## AlRu (CsCl type): adjusting thickness of a film with (110) faces to reach a set mean nearest-neighbour distance

At what thickness of a film with (110) faces does AlRu (CsCl type) have a mean nearest-neighbour distance of 2.5611 Å, within 0.0010 Å? PET-OMAD-S runs in UPET are used to find out. The available settings are 4.2, 8.4, 12.6 and 16.8 Å, and nothing in between can be run.

The first run, at 8.4 Å, gives 2.5549 Å. The value falls short of the target. To find the direction, a second run is made at 16.8 Å. Result: 2.5641 Å. Between 8.4 Å and 16.8 Å the value crosses the target. A run at 12.6 Å, which lies between, gives 2.5609 Å. Close enough to 2.5611 Å. The search stops after three runs.

The table gives every run, in order of execution.

```
thickness (Å)	mean nearest-neighbour distance (Å)
8.4	2.5549
16.8	2.5641
12.6	2.5609
```